Finding the share of Ni replaced by Pd that gives In2Ni4CuAg (Pm) a target lattice parameter c

The aim is to find the share of Ni replaced by Pd that brings the lattice parameter c of In2Ni4CuAg (Pm) to 5.6345 Å, within 0.0100 Å. Each run is an r2SCAN calculation in the unnamed code. For reference, the available settings are 0, 37.5, 62.5, 75 and 100 %, and no others.

The first run, at 100 %, gives 5.7062 Å.

A value above the target at the outermost setting leaves settings on one side only. The next, 75 %, yields 5.6297 Å.

The result meets the target within the tolerance, which ends the search after two runs.

An interpolation between the runs places an exact value of 5.6345 Å at roughly 76.6 %.